The biaxial strain in the (10-10) plane needed for a chosen mean nearest-neighbour distance in Ga3AlN4 (P3m1)

The question is at which biaxial strain in the (10-10) plane the mean nearest-neighbour distance of Ga3AlN4 (P3m1) reaches 1.944 Å, within 0.001 Å. We answer it with PET-OMat-S calculations in UPET. Any run has to use one of -0.5, 0, +0.5 and +1 %. Settings in between are not available.

Starting from 0 %, we obtain 1.941 Å.

So far the result is too low. The physics helps here: stretching a crystal usually moves its atoms apart. Following that, we run +1 % and obtain 1.947 Å.

A linear estimate through the last two runs points to about +0.50 %. We run the nearest setting, +0.5 %, and obtain 1.944 Å.

That lands within the tolerance around the target 1.944 Å, and we stop.